Matching a wanted volume per atom among crystals of space group P4/mmm

Candidate by candidate, PBE calculations in the unnamed code test 9 crystals of space group P4/mmm for a volume per atom within 1.000 Å³ of 13.575 Å³.

The mean atomic mass of every candidate is already known, as the table below lists.

| candidate | mean atomic mass (u) |
|---|---|
| Hf3TiN4 | 80 |
| Zn2BF | 40 |
| TaWI | 164 |
| SnTeCl2 | 79 |
| Cs2SrBr4 | 96 |
| Al4CoNi3 | 43 |
| Sr3Br | 86 |
| AlCu6 | 58 |
| Mg5ZnS6 | 32 |

The search draws on a trend in earlier results for crystals of space group P4/mmm. Those with a higher mean atomic mass mostly show a larger volume per atom.

For Al4CoNi3, the first candidate, the calculation returns 12.019 Å³. The result falls short. The next candidate, AlCu6, has a higher mean atomic mass of 58 u and yields 13.333 Å³. With that, the search finds its crystal and ends.